# Finding a crystal with a given band gap among crystals that contain gallium

Take 10 crystals that contain gallium. We look for a band gap of 1.677 eV, with a tolerance of 0.100 eV. We calculate one crystal after another with optB88-vdW in CP2K 2026.2. Before these calculations, the crystal structures had been relaxed. The method for that was PBEsol. One thing is known in advance: the mean atomic mass. This table gives it for each candidate.

```
candidate   structure  mean atomic mass (u)
GaIn2N3         P-3m1                 56.90
Al2GaP3          P3m1                 36.10
ScGaO3       P6_3/mmc                 32.54
Al5Ga            C2/m                 34.11
GaBP2             R3m                 35.62
GaIn3N4         P-43m                 58.78
GaInS3            R3c                 56.14
Sc3Al2GaN6       P3m1                 28.55
SrGa2Cd2       I4/mmm                 90.38
InGaZnO4          R3m                 44.85
```

Among crystals that contain gallium, earlier results link the two properties. A higher mean atomic mass mostly comes with a smaller band gap. That guides the next choice.

We calculate Sc3Al2GaN6 first and get 2.562 eV.

That is too high. So we want a crystal whose mean atomic mass is higher. We take InGaZnO4, with a mean atomic mass of 44.85 u. It gives 1.231 eV.

Use the last two results for a linear estimate. It gives a mean atomic mass near 39.39 u. The best match left is Al2GaP3, at 36.10 u, which gives 1.695 eV.

That is close enough to the target. This crystal is the one, and it took three runs to find.